For Sb4Te3Se3 (C2/m), the pressure yielding a lattice parameter b of 4.027 Å to within 0.006 Å is sought. PBE+D3(BJ) calculations with VASP 6.6.1 are used for this purpose. The search was confined to the discrete settings 0, 1.5, 3 and 6 GPa.

The first run, at 1.5 GPa, gives 4.119 Å.

Because pressure usually shortens the lattice parameters and the current value was too high, 6 GPa was chosen for the next run, giving 4.028 Å. The target of 4.027 Å is thus met within the tolerance, and no further runs were required.